Zn2Cd2SeS3 (P3m1): search over biaxial strain in the (0001) plane for a target in-plane stress

Target for Zn2Cd2SeS3 (P3m1): an in-plane stress of 3.9 GPa, within 0.4 GPa. I change the biaxial strain in the (0001) plane and calculate each setting with Stillinger-Weber in LAMMPS. For this, I am restricted to runs at -3, -1.5, +1.5 and +3 %.

I started at -1.5 % and got -2.2 GPa. So far the result is too low. I know that more stretching needs more tensile stress, so the next setting to try was +3 %. It gave 4.1 GPa. Close enough to 3.9 GPa. Search done. Between the runs, an interpolation puts exactly 3.9 GPa at about +2.86 %.